The formation energy of crystals that contain phosphorus compared with a target value

Among 15 crystals that contain phosphorus, the question is which has a formation energy of -1.5961 eV/atom, within 0.0500 eV/atom. To answer it, candidates are calculated in turn with PBE in CP2K 2026.2.

The mean atomic mass of each candidate is already known and is listed in the table below.

```
candidate	structure	mean atomic mass (u)
CoWP	Pnma	91.25
TaNbP2	Fmm2	83.95
NaScAg2P2	P-62m	57.61
Zn3P2	Pn-3m	51.62
In2BSb2P	Imm2	85.82
ZrCuP	P-62m	61.91
MoP	NiAs type	63.46
Ga2InSbP2	Imm2	73.00
Li3PSe2S2	Fmm2	34.23
Na3PH6O7	R3	12.82
Bi4P	I4/mmm	173.38
SnPbP2	P2/c	96.96
MnNiPI	P3m1	67.88
AlGa5Sb5P	Cm	84.61
PtP2	C2/c	85.68
```

For crystals that contain phosphorus, previous results suggest a simple guide: where the mean atomic mass is higher, the formation energy is mostly higher as well. The candidates are picked with this in mind.

We begin with In2BSb2P. Its formation energy comes out as 0.2754 eV/atom. Because this is too high, we try Na3PH6O7, which has a lower mean atomic mass (12.82 u), and obtain -1.5656 eV/atom. That is within the tolerance of the target, and this crystal is the one we wanted.